The question is which pressure gives TiTaSi4 (F222) a mean nearest-neighbour distance of 2.5610 Å, allowing a deviation of 0.0030 Å. I answer it with MACE 0.3.16, at the MACE-MPA-0 level. The available settings are limited to 0, 4, 8, 12 and 16 GPa. No other settings can be run.

I start at 16 GPa and obtain 2.5146 Å. With the value too low at this point, I use the fact that pressure usually brings the atoms closer together. Accordingly I run 12 GPa next, which gives 2.5259 Å. A linear estimate from the last two runs puts the target near -0.4 GPa. I run at 0 GPa, the closest available setting, and get 2.5666 Å. Since 0 GPa and 12 GPa bracket the target, I try 8 GPa, which lies between them, and get 2.5381 Å. I choose 4 GPa next, a setting between 0 GPa and 8 GPa, whose results enclose the target. It yields 2.5516 Å. Since the settings 0 GPa and 4 GPa are adjacent and bracket 2.5610 Å without either coming within the tolerance, no setting satisfies the target. I take 0 GPa, with 2.5666 Å, as the closest result. Linear interpolation between the two suggests about 1.5 GPa.